# Target minimum direct gap for Ba2TaBiO6 (R-3): search over biaxial strain in the (0001) plane

Calculations with PBEsol in VASP 6.6.1 are used to determine the biaxial strain in the (0001) plane at which the minimum direct gap of Ba2TaBiO6 (R-3) equals 2.480 eV, within 0.003 eV. Calculations are available only at the following settings: -1, 0, +1 and +2 %.

The first run, at +1 %, gives 2.450 eV.

Being too low, and with the direction not yet known from one run, the result calls for a second run at +2 %. This gives 2.406 eV.

From a straight line through the two latest runs, the target lies at about +0.3 %. The nearest setting available is 0 %. It gives 2.479 eV.

This meets the target within the tolerance. In total, three runs were needed.